Question: which of 10 crystals that contain nickel reaches a mean nearest-neighbour distance of 2.53 Å, within 0.01 Å? Candidates are taken one by one and calculated with PBEsol in VASP 6.6.1. Below, the candidates are listed with their known mean atomic masses.

```
candidate                mean atomic mass (u)
NiReS4 (P2/m)                            62.2
Mn2FeCoNi10Pd2 (I4/mmm)                  64.0
NiPt2Te3 (C2/m)                         138.6
CoNi2AgGe4 (Pm)                          71.8
MnNiPdGe (F-43m)                         73.2
Hf3Ti3Al2Ni (Amm2)                       88.0
Fe2NiW2 (Cmmm)                          107.6
Ba2Ni5Ge4 (C2/m)                         78.1
CoNi3PdPt3 (P-4m2)                      115.8
NiCu (Fdd2)                              61.1
```

Among crystals that contain nickel, a higher mean atomic mass has mostly gone with a larger mean nearest-neighbour distance in earlier results. The search uses this to pick candidates. First calculated: Ba2Ni5Ge4, giving 2.48 Å. The result is too low. We move to a crystal with a higher mean atomic mass, Fe2NiW2 (107.6 u), which gives 2.53 Å. That matches the target 2.53 Å within the tolerance, and the search ends after two runs.